Calculations with LDA in the unnamed plane-wave code were run one candidate at a time to find which of 10 crystals of three elements gives a band gap of 4.04 eV within 0.20 eV. For all candidates, the mean atomic mass was available beforehand, as listed below.

```
candidate                 mean atomic mass (u)
BaZrS3 (Pnma)                               65
SrPt4Ge12 (Im-3)                           102
LiGeN (P6_3mc)                              31
Cd2SnO4 (Pbam)                              58
BaTiO3 (C222_1)                             47
Co3Sn2S2 (R-3m)                             68
BaFI (P4/nmm)                               94
KNiF3 (cubic perovskite)                    31
NaNbO3 (Pm-3m)                              33
Na2MoO4 (Fddd)                              29
```

Previous results for crystals of three elements had shown that a higher mean atomic mass was mostly accompanied by a smaller band gap, and the next pick was based on this. Run one was done for SrPt4Ge12 and gave 0.00 eV. Too low. The next candidate, Na2MoO4, had a lower mean atomic mass (29 u) and gave 4.09 eV. The requirement was met, and no further crystals were examined.